This section determines, by calculation with rigid-ion Morse in LAMMPS 22 Jul 2025, the biaxial strain in the (10-10) plane that gives MgZn2O3 (P3m1) a volume per atom of 11.829 Å³ to within 0.030 Å³. At settings other than -3, -1.5, 0, +1.5 and +3 %, no runs could be done.

Starting at 0 %, one obtains 11.771 Å³. The current result is too low, and stretching a crystal usually gives it more volume. This fixes the side on which the next setting is chosen. At +1.5 % the calculation gives 11.905 Å³. The search ends without a setting that satisfies the tolerance. The results for 0 % and +1.5 %, which are neighbours in the available range, enclose the target of 11.829 Å³. The closer one belongs to 0 % and equals 11.771 Å³. The linear estimate for the target is +0.6 %.